Suppose we need a crystal with a density of states near the Fermi level of 0.531 states/eV per atom, within 0.020 states/eV per atom, from a set of 11 crystals with the Heusler structure. Calculations with LDA in VASP are done for one candidate after another. The table below lists the mean nearest-neighbour distance of each candidate, taken from earlier calculations.

```
candidate  mean nearest-neighbour distance (Å)
LiPt2Ge                                 2.5880
TiNi2B                                  2.3501
CuRh2Sn                                 2.6343
Li2AlAg                                 2.6333
TaInRu2                                 2.7124
AuPd2Bi                                 2.8229
LiPd2Sn                                 2.6844
LiGa2Au                                 2.6956
Ni2AgSn                                 2.6115
ScInCu2                                 2.7056
Co2RuSi                                 2.4445
```

For crystals with the Heusler structure, a larger mean nearest-neighbour distance mostly goes with a lower density of states near the Fermi level, as earlier results show. We use this to choose among the candidates.

1. The first candidate is LiPd2Sn, and its density of states near the Fermi level comes out as 0.387 states/eV per atom.
2. Since the result is too low, we move to CuRh2Sn, whose mean nearest-neighbour distance of 2.6343 Å is smaller. Its result is 0.374 states/eV per atom.
3. Here the rule of thumb fails: CuRh2Sn lies further from the target, which shows that the mean nearest-neighbour distance is not the only factor. Since the result is too low, we move to LiPt2Ge, whose mean nearest-neighbour distance of 2.5880 Å is smaller. Its result is 0.545 states/eV per atom.

This is the crystal that was sought, so the search ends here.